The lattice parameter c of LaRu3Pb2 (P6/mmm) is to reach 4.1944 Å within 0.0020 Å. The pressure needed is found by calculations with PBEsol in GPAW. Runs are possible only at 0, 1.5, 3 and 6 GPa.

At 3 GPa: 4.2084 Å.

6 GPa comes next, because the value is too high and pressure usually shortens the lattice parameters. It yields 4.1940 Å.

Done: 6 GPa, 4.1940 Å, after two runs.